# Mean nearest-neighbour distance of YGa3In2N6 (P3m1) versus biaxial strain in the (0001) plane: search for a target value

For YGa3In2N6 (P3m1), the biaxial strain in the (0001) plane giving a mean nearest-neighbour distance of 1.995 Å (within 0.001 Å) is determined by PET-MAD-S 1.6+D3(BJ) calculations in UPET 0.3.1. Runs can be made at -1.5, -0.75, 0, +0.75 and +1.5 % and at no other settings.

We start at 0 % and obtain 2.000 Å. Because stretching a crystal usually moves its atoms apart, a value that is too high points to the next setting, −1.5 %. It gives 1.991 Å. By linear estimate from the last two runs, the target lies at about −0.83 %. The run at −0.75 %, the nearest setting available, gives 1.995 Å. This lies within the tolerance, and the search is complete.

All runs described above, in the order performed:

| strain (%) | mean nearest-neighbour distance (Å) |
|---|---|
| 0 | 2.000 |
| −1.5 | 1.991 |
| −0.75 | 1.995 |